### Searching crystals of space group Imma for a target Debye temperature

We search 13 crystals of space group Imma for one with a Debye temperature of 655.1 K, within 20.0 K. Each candidate is calculated in turn with PBEsol in the unnamed plane-wave code.

Earlier calculations give the volume per atom for every candidate, as listed here.

```
candidate,volume per atom (Å³)
Ca3GeS,27.54
LiTaTeO6,14.91
ZnAlInO4,11.07
AlCuW,13.22
PtSnS4,21.92
WSnS4,22.32
AlCuMo,13.30
YAlO3,10.07
Ge2SnN4,11.04
TiAlCu,14.20
LiPTeO6,11.59
PtSnTe4,30.33
PtSnSe4,25.01
```

In earlier results for crystals of space group Imma, a larger volume per atom usually came with a lower Debye temperature. The search makes use of this.

For LiTaTeO6, the first candidate, the Debye temperature is 541.4 K. We need a higher value, so we choose Ge2SnN4 with its smaller volume per atom of 11.04 Å³. It gives 663.8 K. This crystal is the one we were looking for.